The question in this section is which of 10 crystals that contain tantalum has a density of states near the Fermi level of 1.7 states/eV per atom, to within 0.1 states/eV per atom. The density of states near the Fermi level was calculated one candidate at a time with PBE in GPAW. The following table shows the volume per atom of each candidate, which was obtained in earlier calculations.

```
candidate	structure	volume per atom (Å³)
HfTaC2	R3m	15.066
TaNb2C3	P-3m1	11.216
TiTa3	Cmmm	18.045
TaSi4C5	P3m1	11.360
Hf2TaC3	P-3m1	12.102
Ta2NbV2C5	Imm2	10.446
TaMo	Cmmm	16.892
TaNbMnMo3	R3m	16.261
Li2ScTaIr4	R-3m	14.784
TaNbMo2P4	Imm2	15.243
```

Among crystals that contain tantalum, previous results show that the density of states near the Fermi level is mostly higher where the volume per atom is larger, so the choice was guided by the volume per atom.

The first candidate is Li2ScTaIr4, and its density of states near the Fermi level comes out as 0.4 states/eV per atom. The result falls short of the target, so TiTa3 was chosen for its larger volume per atom (18.045 Å³). It gives 1.7 states/eV per atom. This is close enough to 1.7 states/eV per atom to meet the tolerance, so this crystal is the one that was wanted.